# Which of the crystals that contain lead has the wanted maximum zone-centre phonon frequency without LO shift

Target: a maximum zone-centre phonon frequency without LO shift of 358 cm⁻¹, within 20 cm⁻¹. Candidates: 8 crystals that contain lead. Each is calculated in turn with SevenNet-l3i5 in SevenNet. The table below gives the volume per atom of every candidate. These values come from earlier calculations.

| candidate | volume per atom (Å³) |
|---|---|
| TiSnPb2O6 (R3m) | 13.53 |
| Ti2GePbO6 (P4/mmm) | 12.13 |
| Rb2Pb3Bi (R-3m) | 38.19 |
| BaSn2PbO6 (Pmm2) | 14.52 |
| SnPbSeO2 (P4/mmm) | 18.85 |
| MgSnPb4S6 (P2/m) | 25.23 |
| ZnPbTe2 (P3m1) | 37.05 |
| GePbH2O4 (I-42d) | 12.06 |

For crystals that contain lead, earlier results indicate that the maximum zone-centre phonon frequency without LO shift is mostly lower where the volume per atom is larger. The search uses this to decide which candidate to try. BaSn2PbO6 is calculated first. It gives 633 cm⁻¹. That is too high. So the next candidate has a larger volume per atom: SnPbSeO2, with 18.85 Å³. It gives 496 cm⁻¹. A straight line through the last two results puts the target at a volume per atom of about 23.21 Å³. Of the candidates left, MgSnPb4S6 comes nearest, with 25.23 Å³. It gives 258 cm⁻¹. The search ended without a match after three runs. The results so far and the search rule place the wanted volume per atom between 18.85 Å³ and 25.23 Å³. None of the untried candidates falls in that range. The closest result was that of MgSnPb4S6, with 258 cm⁻¹.